To find which of 17 crystals that contain calcium had a band gap of 3.042 eV (tolerance 0.200 eV), I calculated the band gap candidate by candidate using CP2K 2026.2 with PBE. I used structures that had been relaxed beforehand with r2SCAN. The mean atomic mass of each candidate was already known and is listed below.

```
candidate,mean atomic mass (u)
CaHf2O5 (Cmcm),59.63
SrCa3Pb12 (Im-3m),168.39
CaMgNi4O8 (I-4),30.51
BaSr3Ca2Mo2O12 (P-4m2),43.21
Ca2OF2 (Cmmm),26.83
Ca2NbBiO6 (I4/m),47.80
Sr3CaPb12 (Im-3m),174.33
Ca2CdGeO5 (Pmm2),38.35
CaPd2P2 (I4/mmm),62.97
CaZn2Sb2 (P-3m1),82.87
CaGe6N8 (Imm2),39.19
BaCaTi2O6 (Pmm2),36.91
CaMgTe4 (P2_1/c),95.80
CaMg3F8 (Pm-3m),22.08
CaPd2Si2 (I4/mmm),61.82
CaLa2TiO6 (R-3),46.18
Ca3Zn2CdSe3S3 (P31m),58.04
```

I relied on a trend seen in earlier results for crystals that contain calcium: a higher mean atomic mass mostly came with a smaller band gap.

The search began with Ca2CdGeO5, for which I got 1.897 eV.

The result fell short, so the next pick was CaMg3F8, which has a lower mean atomic mass (22.08 u). That gave 6.326 eV.

Joining the last two results with a straight line gave about 34.14 u for the mean atomic mass needed. I picked BaCaTi2O6 (36.91 u), the nearest one left, and got 1.965 eV.

A linear estimate from the previous two results put the target at a mean atomic mass near 33.25 u. Next was CaMgNi4O8, whose mean atomic mass of 30.51 u was the closest left, and it came out at 0.214 eV.

The step to CaMgNi4O8 led away from the target, against expectation, so the mean atomic mass did not tell the whole story. The search continued. Since the value was too low, I went for Ca2OF2, with a lower mean atomic mass of 26.83 u. It came out at 3.003 eV.

Since that was close enough to 3.042 eV, this crystal was the one sought.